Using PBE in VASP, I calculate the ionisation energy of 11 films with (100) faces that contain selenium one by one until one comes to 5.43 eV, within 0.03 eV. Earlier calculations give the band gap for each candidate, as listed here.

```json
[
  {"candidate": "Hg5Te3Se2(100)", "crystal structure": "Imm2", "film": "4.6 Å", "band gap (eV)": 1.2},
  {"candidate": "GaPSe4(100)", "crystal structure": "I-4", "film": "6.0 Å", "band gap (eV)": 1.6},
  {"candidate": "ZnHg2Te2Se(100)", "crystal structure": "I-4m2", "film": "6.7 Å", "band gap (eV)": 0.8},
  {"candidate": "Zn4CdSe5(100)", "crystal structure": "I-4m2", "film": "4.1 Å", "band gap (eV)": 2.1},
  {"candidate": "Na3AsSe4(100)", "crystal structure": "P-42_1c", "film": "14.8 Å", "band gap (eV)": 0.8},
  {"candidate": "Mg5TeSe3S(100)", "crystal structure": "Imm2", "film": "4.3 Å", "band gap (eV)": 2.5},
  {"candidate": "Zn4CdSe4S(100)", "crystal structure": "Imm2", "film": "8.2 Å", "band gap (eV)": 1.8},
  {"candidate": "SiSnSeO3(100)", "crystal structure": "–", "film": "9 Å, Se at the surface", "band gap (eV)": 0.5},
  {"candidate": "Zn5TeSeS3(100)", "crystal structure": "Imm2", "film": "6.0 Å", "band gap (eV)": 1.4},
  {"candidate": "Sc2GeTe3Se(100)", "crystal structure": "Imm2", "film": "8.7 Å", "band gap (eV)": 0.5},
  {"candidate": "InCuSe2(100)", "crystal structure": "Pmn2_1", "film": "8.3 Å", "band gap (eV)": 0.4}
]
```

To pick candidates, I rely on what earlier results show for films with (100) faces that contain selenium: those with a larger band gap mostly have a higher ionisation energy. For ZnHg2Te2Se(100), the first candidate, I get an ionisation energy of 5.08 eV. I need a higher value, so I go to a crystal with a larger band gap. For Zn5TeSeS3(100), with 1.4 eV, I get 5.14 eV. This is too low, so I take a crystal with a larger band gap next: Zn4CdSe4S(100), whose band gap is 1.8 eV. It gives 5.80 eV. I draw a straight line through the last two points and read off a band gap of about 1.6 eV. Among those left, GaPSe4(100) (1.6 eV) is nearest, and I get 5.78 eV. After four runs, I have not found the crystal I am looking for. The results so far and the rule that guided the search put its band gap between 1.4 eV and 1.6 eV, but none of the candidates I have not yet tried falls in that range. The closest result was for Zn5TeSeS3(100), at 5.14 eV.